# Target mean nearest-neighbour distance across crystals that contain magnesium

One at a time, 13 crystals that contain magnesium are calculated with MS2 in VASP until one reaches a mean nearest-neighbour distance of 2.93 Å, within 0.05 Å.

The table lists the known mean atomic mass of each candidate.

| candidate | structure | mean atomic mass (u) |
|---|---|---|
| Mg4HfTiO8 | P222_1 | 32 |
| MgCdHg2SeS3 | Pm | 89 |
| LaYMgO4 | I4mm | 45 |
| MgHgTeSe | Pmm2 | 108 |
| MgGaInO4 | R3m | 39 |
| Mg3CdSeS3 | Amm2 | 45 |
| NaNdMgHg | F-43m | 98 |
| MgTe | NiAs type | 76 |
| MgInBi | P4/nmm | 116 |
| KNdMgHg | F-43m | 102 |
| NaMgSb | P4/nmm | 56 |
| MgVN2 | P6_3/mmc | 26 |
| CaMg2N2 | P-3m1 | 23 |

In earlier results for crystals that contain magnesium, those with a higher mean atomic mass mostly have a larger mean nearest-neighbour distance. The choice of candidate follows this trend.

1. First calculated is LaYMgO4: 2.07 Å.
2. The value falls short of the target, which points to a higher mean atomic mass. KNdMgHg, with 102 u, gives 3.46 Å.
3. By a linear estimate from the last two results, the target lies near a mean atomic mass of 80 u. The closest candidate left is MgTe (76 u), which yields 2.96 Å.

This is the crystal the search was looking for.